The question addressed here is at which strain along [010] under uniaxial stress the minimum direct gap of Cs2Tl2Br3Cl3 (Fmm2) reaches 1.57 eV, within 0.01 eV, and calculations with GPAW 26.7.0 at the r2SCAN level are used to answer it. In practice this question can only be addressed at -1.6, -0.8, 0, +0.8 and +1.6 %, since these are the only settings at which runs are possible.

Starting at 0 %, one obtains 1.52 eV.
Being too low, the value calls for a second run to find the direction, and at +0.8 % this yields 1.54 eV.
The last two results, joined by a straight line, point to a setting of about +2.00 %. The nearest one, +1.6 %, gives 1.56 eV.
This value is within the tolerance of the target, so no further runs were needed, and the search was complete after three runs.